We look for the biaxial strain in the (001) plane that gives NiCu5 (C2/m) a volume per atom of 10.665 Å³, to within 0.030 Å³. Each run is an LDA calculation in CP2K. For this search, the available settings are -2, -1, 0, +1 and +2 %. Values in between cannot be calculated.

The search begins at 0 %, with a result of 10.884 Å³. Our value is too high. Because stretching a crystal usually gives it more volume, the search moves toward -1 %. That run gives 10.748 Å³. Draw a straight line through the last two results. It hits the target at about -1.6 %. We run the nearest setting, -2 %, and get 10.612 Å³. Between -2 % and -1 % lies the target, 10.665 Å³. These two settings are neighbours. Yet neither result is within the tolerance. The nearer one is -2 %, giving 10.612 Å³. Drawing a straight line between them, the target is reached at about -1.6 %.